Which of the crystals that contain zinc has the wanted minimum direct gap

Task: among 12 crystals that contain zinc, find one with a minimum direct gap of 2.317 eV, within 0.100 eV. Each candidate is calculated in turn with PBE in CP2K. Before these calculations, the structures were relaxed with PBEsol.

Each candidate's mean atomic mass is known in advance. It is given below.

```
candidate          mean atomic mass (u)
Zn3AgSbO6 (R-3c)                  47.43
Zn4CdSe5 (R3m)                    76.88
ZnPtF6 (R-3)                      46.81
Mg3Zn2O5 (I4/mmm)                 28.37
ScZn2Al3O8 (R-3m)                 27.48
Mg6ZnS7 (R-3m)                    31.12
ZnGe2SnN4 (Cm)                    48.17
ZnCdW2O8 (P2)                     56.12
Zn2CdO3 (Imm2)                    48.53
ZnSnSe2 (P3m1)                    85.51
Zn2MoSiO7 (Cm)                    33.34
Zn2GaAgO4 (P2/m)                  46.54
```

Among crystals that contain zinc, earlier results link mean atomic mass and minimum direct gap. A higher mean atomic mass mostly means a smaller minimum direct gap. We pick candidates on that basis. First candidate: ScZn2Al3O8. Result: 3.687 eV. Above the target. The next candidate, Zn2CdO3, has a higher mean atomic mass of 48.53 u. It gives 0.182 eV. Draw a straight line through the last two results. It meets the target at a mean atomic mass of about 35.71 u. So we try Zn2MoSiO7, whose mean atomic mass is 33.34 u. It gives 2.364 eV. This is the crystal we were looking for.